Looking for a minimum direct gap of 3.6 eV within 0.1 eV among 8 crystals of two elements, calculating one candidate at a time with optB88-vdW in Quantum ESPRESSO. Before these calculations, all structures had been relaxed with PBE.

We already have the mean atomic mass for all candidates, listed here:

```
candidate  structure  mean atomic mass (u)
WO3           P2_1/c                    58
ZnO         wurtzite                    41
In2O3           R-3c                    56
La2O3           Ia-3                    65
ZrO2          P2_1/c                    41
HfO2          P2_1/c                    70
In2O3           Ia-3                    56
HfO2        fluorite                    70
```

Earlier work on crystals of two elements suggests a rule of thumb: where the mean atomic mass is higher, the minimum direct gap is mostly larger too. We follow it here. The first run is ZnO, giving 0.7 eV. Too low, so we chose La2O3, with a higher mean atomic mass of 65 u. It gives 3.6 eV. This one fits 3.6 eV within the tolerance, so the search ends here after two runs.